The goal is a crystal with a longitudinal speed of sound of 3.8 km/s, within 0.1 km/s, from a pool of 9 crystals that contain yttrium. Calculations with PET-MAD-S 1.6, run in UPET, check the candidates one by one.

The table shows the volume per atom for every candidate, taken from earlier calculations.

```
candidate    structure  volume per atom (Å³)
Li2LaYCu4P4      P-3m1                  15.6
LuYSe2F2          R-3m                  20.5
Y2ClF              R3m                  23.8
YHfC2             R-3m                  14.3
Y5Al2N7           R-3m                  12.8
Y2In3N5           Immm                  13.4
LaY2Cd3          P-3m1                  27.4
Y4P2SeS2         P-42m                  30.3
YRe2GeC           Cmcm                  15.9
```

Within crystals that contain yttrium, earlier results link a larger volume per atom to a lower longitudinal speed of sound in most cases. That link steers the choice.

First up is YRe2GeC, which gives 5.0 km/s. The result is too high. Aiming lower, we pick a candidate with a larger volume per atom, namely Y2ClF with 23.8 Å³, and obtain 4.7 km/s. The result lies above the target. We move to a crystal with a larger volume per atom, LaY2Cd3 (27.4 Å³), and get 3.6 km/s. With a target of 3.8 km/s, the search comes up empty. Judging by the results and the rule that shaped the search, a suitable crystal would need a volume per atom between 23.8 Å³ and 27.4 Å³. Among the candidates not yet tried, none lies in that band. The nearest result remains that of LaY2Cd3, at 3.6 km/s.